# Reaching a target density in Ga7CCl12 (R-3) by adjusting the pressure

Which pressure gives Ga7CCl12 (R-3) a density of 3.461 g/cm³, within 0.030 g/cm³? Calculations with PBE, carried out in GPAW, settle this. No settings other than 0, 2, 4 and 8 GPa can be run.

At 4 GPa, the first calculation gives 3.837 g/cm³. So far the value is too high. The relevant fact is that pressure raises the density. Accordingly, 0 GPa is tried next. Its result is 3.457 g/cm³. With this value the target is reached within the tolerance. The search is complete.